## Finding the biaxial strain in the (10-10) plane at which MgCd2S3 (P6_3mc) has a given density

We want the density of MgCd2S3 (P6_3mc) to be 3.84 g/cm³, within 0.01 g/cm³. The question is which biaxial strain in the (10-10) plane gives this. Calculations with PET-MAD-S 1.6 in UPET answer it. Calculations are available only at -1, 0, +1 and +2 %.

We start at +1 %. The result is 3.87 g/cm³. We have a value that is too high. It is known that stretching a crystal usually lowers its density. This points to +2 % as the next setting. That run gives 3.84 g/cm³. This meets the target of 3.84 g/cm³ within the tolerance. The search took two runs.